The pressure is sought at which ZrO2 (fluorite) has a mean nearest-neighbour distance of 2.1958 Å, to within 0.0010 Å. The mean nearest-neighbour distance is calculated with rigid-ion Morse using LAMMPS. Calculations are available only at the following settings: 0, 3, 6, 9 and 12 GPa.

The first run, at 0 GPa, gives 2.2053 Å. It is known that pressure usually brings the atoms closer together. As the value was too high, the search moved to 3 GPa, and the result was 2.1982 Å.

Not far enough yet, though in the right direction. At 6 GPa, further along, the result is 2.1915 Å. The search ends without a match. The settings 3 GPa and 6 GPa are adjacent, and their results bracket the target of 2.1958 Å, yet both fall outside the tolerance. The closest result, 2.1982 Å, belongs to 3 GPa. A straight line between the two results meets the target at approximately 4.1 GPa.